At what biaxial strain in the (001) plane does AlIn2Sb3 (I-4m2) reach a mean nearest-neighbour distance of 2.7598 Å, to within 0.0007 Å? Calculations with PBEsol in VASP answer this. We can run calculations at -0.5, 0, +0.5 and +1 % and at no other settings.

We start at 0 %, which gives 2.7510 Å.

So far the result is too low, and we know that stretching a crystal usually moves its atoms apart. That points to +1 % as the next setting. It gives 2.7599 Å. This meets the target of 2.7598 Å within the tolerance, so no further runs are needed.